The aim was to find the share of In replaced by Al that brings the band gap of InN (zinc blende) to 3.09 eV, within a tolerance of 0.20 eV, on the basis of r2SCAN calculations carried out in GPAW 26.7.0. All calculations were carried out on structures that had been relaxed beforehand using PBEsol. Runs can be carried out only at 0, 25, 50, 75 and 100 %, with no intermediate settings.

The first run, at 0 %, gives 0.00 eV. With the first run placed at one end of the range of settings and its result too low, all remaining candidates lie on a single side. Among them, 50 % comes next, and it gives 1.57 eV.

From a straight line through the last two points, the target should lie at roughly 98 %. The run at 100 %, the nearest setting available, yields 3.98 eV. A straight line through the last two runs reaches the target at about 82 %. The nearest available setting is 75 %, which gives 3.05 eV. Since this is within the tolerance, the search is complete after four runs.